Which share of Nb replaced by V gives the wanted lattice parameter c for TaNbC (P3m1)

At which share of Nb replaced by V does the lattice parameter c of TaNbC (P3m1) equal 4.947 Å, within 0.002 Å? Calculations with PET-OMat-S in UPET 0.3.1 settle it. Only 0, 11.11, 16.67 and 25 % can be used. Other settings are not available for runs.

A first calculation at 0 % gives 4.995 Å. Run one sat at the edge of the available settings. It came out too high. The remaining candidates all lie on one side. Next is 16.67 %. Its value is 4.962 Å. A linear estimate from the last two runs points to about 24.2 %. The closest setting that can be used is 25 %. The result there is 4.947 Å. The result meets the target of 4.947 Å within the tolerance. The search stops after three runs.